Our aim was to find a candidate among 8 crystals of space group Pmc2_1 with an effective hole mass within 0.100 mₑ of 0.602 mₑ. The calculations were done one crystal at a time in GPAW with r2SCAN. Earlier calculations give us the band gap of each candidate, listed in the following table.

| candidate | band gap (eV) |
|---|---|
| CsRbAs2O4 | 4.200 |
| MgZn3O4 | 1.779 |
| SrMgC2O6 | 5.089 |
| TiSiC2 | 0.791 |
| SrCaC2O6 | 5.496 |
| Bi2SeSI2 | 1.910 |
| HfSiC2 | 0.548 |
| ZnHgS2 | 1.026 |

To pick candidates, we used a trend from earlier results for crystals of space group Pmc2_1. There, a larger band gap mostly comes with a larger effective hole mass. The first candidate is SrCaC2O6, and its effective hole mass comes out as 3.976 mₑ. This is higher than we want, so we went to TiSiC2, whose band gap of 0.791 eV is smaller. We get 0.538 mₑ. This crystal fits the target of 0.602 mₑ, and the search ends after two runs.